Using rigid-ion Morse in LAMMPS, we seek the biaxial strain in the (001) plane for which the in-plane stress of Si3GeO8 (Immm) comes to 9.7 GPa, allowing a tolerance of 1.0 GPa. Runs were possible at -1.5, -0.75, +0.75 and +1.5 % and at no other settings, which limits the question to these points.

The search opens with a run at -0.75 %, which gives -5.2 GPa. The value so far was too low. Because more stretching needs more tensile stress, the next run used +1.5 %, which gave 9.4 GPa. The value is therefore acceptable, and the search concludes after two runs in total.